Target: a maximum zone-centre phonon frequency without LO shift of 259.79 cm⁻¹, within 50.00 cm⁻¹. The candidates are 13 crystals of two elements. We run rVV10 calculations in the unnamed plane-wave code, one crystal after another.

Earlier calculations cover the mean nearest-neighbour distance of each candidate. The values are collected in this table.

\begin{tabular}{lrr}
\hline
candidate & structure & mean nearest-neighbour distance (Å) \\
\hline
GeO2 & CdI2 type & 1.9536 \\
SiTe2 & Ibam & 2.5671 \\
SiS2 & Ibam & 2.1557 \\
ZrS2 & R-3m & 2.5871 \\
Bi3As & Cm & 2.9326 \\
ZrSe2 & P6\_3/mmc & 2.7446 \\
MgAu & CsCl type & 2.8758 \\
H8C13 & P-1 & 1.1652 \\
MgZn2 & cubic Laves & 2.7668 \\
C5Cl4 & P2\_1/c & 1.5480 \\
SnF4 & C2/c & 2.0803 \\
SiS2 & CdI2 type & 2.3362 \\
InTe & R3m & 2.8688 \\
\hline
\end{tabular}

Earlier results for crystals of two elements show a trend. Those with a larger mean nearest-neighbour distance mostly have a lower maximum zone-centre phonon frequency without LO shift. We use this to guide the choice.

For ZrS2, the first candidate, we get 331.66 cm⁻¹. Too high. We move to a larger mean nearest-neighbour distance and try ZrSe2 (2.7446 Å). The result is 247.65 cm⁻¹. This is the crystal the search was after. It took two runs to find it.